This memo describes a search among 9 films with (100) faces that contain carbon for one with a work function of 4.74 eV, within 0.04 eV. Candidates are calculated one by one with PBE in GPAW. The candidates and their mean nearest-neighbour distance, as obtained in earlier calculations, are listed in the table below.

| candidate | crystal structure | film | mean nearest-neighbour distance (Å) |
|---|---|---|---|
| Zr9Si4C2(100) | – | 11 Å, C at the surface | 2.42 |
| Si2Ge2SnC(100) | Imm2 | 5.8 Å | 2.11 |
| Si2GeC(100) | Pmn2_1 | 5.2 Å | 2.01 |
| WMoC2(100) | Imm2 | 7.3 Å | 2.12 |
| Si2GeSnC2(100) | I-4m2 | 5.3 Å | 2.03 |
| Hf2VC3(100) | C2/m | 6.8 Å | 2.16 |
| TaNbC2(100) | C2/m | 6.3 Å | 2.13 |
| Si3C(100) | Fmm2 | 5.1 Å | 1.89 |
| Ti2SiC(100) | Pmn2_1 | 7.5 Å | 2.11 |

Within films with (100) faces that contain carbon, earlier results show a smaller work function for most of those with a larger mean nearest-neighbour distance. This serves as a guide in choosing among the candidates.

A first calculation, for Hf2VC3(100), gives 3.88 eV.

Since the result falls short of the target, the next candidate should have a smaller mean nearest-neighbour distance. This is Si3C(100) (1.89 Å), which gives 4.84 eV.

To lower the result, the next crystal has a larger mean nearest-neighbour distance: Si2GeC(100), at 2.01 Å. Its calculation gives 4.78 eV.

The crystal sought has thus been found after three runs.